### Controlling the density of In5As2P3 (R3m) by biaxial strain in the (0001) plane

For In5As2P3 (R3m), we seek the biaxial strain in the (0001) plane at which the density comes to 5.28 g/cm³ within 0.02 g/cm³, using PBEsol calculations in VASP 6.6.1. Calculations are available only at -2.4, -1.2, 0, +1.2 and +2.4 %, so the answer must be chosen from these settings.

Starting at 0 % gives 5.12 g/cm³.

It is known that stretching a crystal usually lowers its density. The present value is too low, so the search moves to -1.2 % and obtains 5.20 g/cm³.

The last two points, joined by a straight line, meet the target at roughly -2.4 %. The closest available setting is -2.4 %, with a result of 5.29 g/cm³.

This meets the target of 5.28 g/cm³ within the tolerance, and no further runs are needed.